The task is to find the share of Rb replaced by Li at which RbI (rock salt) has a volume per atom of 40.4 Å³, give or take 1.0 Å³. We use rev-vdW-DF2 in CP2K 2026.2 and try one setting after another. Only 0, 25, 50, 75 and 100 % are available as settings for the runs, and any answer must be chosen from among them.

Our first calculation, at 75 %, yields 35.2 Å³. So far the result is too low. With only one point we do not know which way the setting should move, so a second run at 50 % follows, giving 41.0 Å³. The result lies within the tolerance, which means the search is finished. Reaching 40.4 Å³ took two runs.